On the strain along [0001] under uniaxial stress required for a given volume per atom of ZrNi6Si6 (P6/mmm)

At what strain along [0001] under uniaxial stress does the volume per atom of ZrNi6Si6 (P6/mmm) reach 12.36 Å³, to within 0.01 Å³? This question is addressed here by calculations with PET-OMat-S in UPET. The set of settings at which calculations were possible is limited to -0.75, 0, +0.75 and +1.5 %.

At +1.5 %, the initial run yields 12.41 Å³. At this stage the result is too high. It is known that stretching a crystal usually gives it more volume, and the search therefore moves to 0 %. This setting gives 12.32 Å³. On a linear estimate from the last two points, the target should be reached at roughly +0.67 %. At +0.75 %, the nearest setting available, the calculation gives 12.36 Å³. With this result inside the tolerance, the search is complete after three runs.